At what pressure does the minimum direct gap of CdTe (zinc blende) reach 2.41 eV, within 0.02 eV? We answer this with PBE0 calculations in PySCF. Relaxation of the structures had been done with PBEsol ahead of these runs. We can carry out calculations at 0, 1, 2 and 4 GPa, and at no other settings.

A first calculation at 0 GPa yields 2.08 eV. The opening run used the end setting and fell short. Only one side of the range is left to try, so the next run uses 2 GPa, giving 2.26 eV.

Drawing a straight line through the last two results suggests about 3.7 GPa. The nearest setting we can use is 4 GPa, giving 2.41 eV. That falls within the tolerance, which ends the search after three runs.

For reference, the table below gives every run in the order it was made.

```
pressure (GPa)  minimum direct gap (eV)
0                                  2.08
2                                  2.26
4                                  2.41
```